### Target maximum zone-centre phonon frequency without LO shift in crystals of space group P4/mmm

Target: a maximum zone-centre phonon frequency without LO shift of 1343 cm⁻¹, within 20 cm⁻¹. Candidates: 12 crystals of space group P4/mmm. Method: PBEsol in VASP, one candidate at a time.

Below is the mean nearest-neighbour distance for each candidate. These values come from earlier calculations.

| candidate | mean nearest-neighbour distance (Å) |
|---|---|
| TaRuPb2O6 | 2.1212 |
| TiGa | 2.7719 |
| LiZnH2 | 1.9051 |
| WMo3 | 2.7157 |
| Rh2WMo | 2.7207 |
| NiAgIr2 | 2.6501 |
| In4NiPd | 2.6813 |
| AlRh2Ir | 2.6346 |
| ZnPd | 2.6274 |
| In2Ag3Sn | 3.0160 |
| NaAgF2 | 2.3906 |
| ZnPbSeS | 2.7929 |

The search relies on a rule for crystals of space group P4/mmm. From earlier results, those with a larger mean nearest-neighbour distance mostly show a lower maximum zone-centre phonon frequency without LO shift.

The search begins with In2Ag3Sn, which gives 126 cm⁻¹.

Below the target, so we move to a smaller mean nearest-neighbour distance. LiZnH2 has 1.9051 Å and gives 1329 cm⁻¹.

This crystal is the match. The search took two runs.